This section determines, by PET-OMat-S calculations in UPET 0.3.1, the biaxial strain in the (001) plane that brings the mean nearest-neighbour distance of Fe5B2P (I4/mcm) to 2.0980 Å with a tolerance of 0.0020 Å. It should be borne in mind that the workflow permits runs at 0, +1.5, +3 and +4.5 % alone.

Run one is made at +4.5 % and gives 2.1214 Å. The value so far is too high. Since stretching a crystal usually moves its atoms apart, the next setting lies on the side this indicates, and +1.5 % gives 2.0981 Å. The target is reached to within tolerance, and the search ends.